# Adjustment of biaxial strain in the (110) plane to meet a mean nearest-neighbour distance specification for SnO2 (rutile)

This memo reports a search for the biaxial strain in the (110) plane at which SnO2 (rutile) has a mean nearest-neighbour distance of 2.074 Å, to within 0.001 Å. All runs use PBEsol in VASP. Only the following settings can be checked: -0.75, 0, +0.75 and +1.5 %.

The first run, at 0 %, gives 2.067 Å. Current result: too low. It is known that stretching a crystal usually moves its atoms apart. That points to +0.75 %, which gives 2.074 Å. That is within tolerance of the target, so the search stops here.